For Pt3W (I4/mmm) I looked for the biaxial strain in the (001) plane that gives a mean nearest-neighbour distance of 2.7071 Å, accepting a deviation of up to 0.0030 Å. The calculations were done with r2SCAN in the unnamed plane-wave code. I can run the calculation at -2.25, -1.5, -0.75 and 0 % and at no other setting.

A first calculation at 0 % yields 2.7497 Å. Status: the value is too high. From physics, stretching a crystal usually moves its atoms apart. I therefore ran -0.75 % next, which returned 2.7291 Å.

A linear estimate from the last two points puts the target near -1.55 %. I ran the closest setting, -1.5 %, and got 2.7085 Å. The result is within tolerance of the target, so no further runs are needed. Total: three runs.